# Finding the strain along [100] under uniaxial stress at which Zn5Ni4Pt (C2/m) reaches a chosen uniaxial stress

At what strain along [100] under uniaxial stress does the uniaxial stress of Zn5Ni4Pt (C2/m) come to -3.276 GPa, within 0.300 GPa? Calculations with PBE in CP2K will settle this. It is worth stating the constraint explicitly: the only settings available for runs are -3, -1.5, +1.5 and +3 %.

We begin at +1.5 % and obtain 1.595 GPa.

The value so far is too high. Since more stretching needs more tensile stress, the next setting should lie on the side this indicates, and so we take -3 %, which gives -3.097 GPa. With this the target of -3.276 GPa is reached within the tolerance, and the search ends after two runs.